### Tuning the mean nearest-neighbour distance of K4ZnP2 (R-3m) by varying the share of K replaced by Rb

We look for the share of K replaced by Rb that brings the mean nearest-neighbour distance of K4ZnP2 (R-3m) to 2.82 Å, with a tolerance of 0.01 Å, using PET-MAD-S 1.6 calculations in UPET 0.3.1. The set of available settings is limited to 0, 25, 50, 75 and 100 %.

The first run, at 100 %, gives 2.92 Å. At the extreme setting the value is too high. With no setting further out to try, the search has to continue on the opposite side, and 50 % is the next candidate. Its result is 2.87 Å. That moved the value the right way, though not far enough. Going further, to 0 %, gives 2.82 Å. This is within the tolerance, so the search stops here.